For SiO2 (I-42d), we look for the share of Si replaced by Ti that gives a volume per atom of 15.4 Å³, accepting a deviation of 0.4 Å³. The runs are done with VASP 6.6.1 at the PBEsol level. No settings other than 0, 25, 50, 75 and 100 % can be used for a run.

At 100 %, the first calculation gives 24.2 Å³.

The first run used a setting at one end of the available range, and its result came out too high. Only settings on one side are left to try, so the next run uses 75 %. It gives 22.3 Å³.

The last step went the right way but not far enough. We go further, to 50 %, and obtain 20.6 Å³.

The direction was right, but the step was too short. The next run is at 25 %, further on. It gives 17.4 Å³.

A straight line through the two latest points gives about 9 %. We run the nearest available setting, 0 %, and get 15.3 Å³.

That is close enough to the target, and no further run is needed.